For ZnSnO3 (R32), the band gap is to reach 1.94 eV, within 0.01 eV. The pressure needed for this is found with r2SCAN calculations in the unnamed plane-wave code. Values can be obtained at 0, 2.5, 5 and 7.5 GPa, but not in between.

Starting at 0 GPa, the value is 1.88 eV. Too low a result at the end of the range leaves only one direction open. The first run gave such a result. The next run therefore uses 5 GPa. It yields 2.00 eV.

A straight line through the last two points crosses the target at about 2.5 GPa. The run at 2.5 GPa, the nearest setting, gives 1.94 eV. With this, the target is reached. Three runs were needed in total.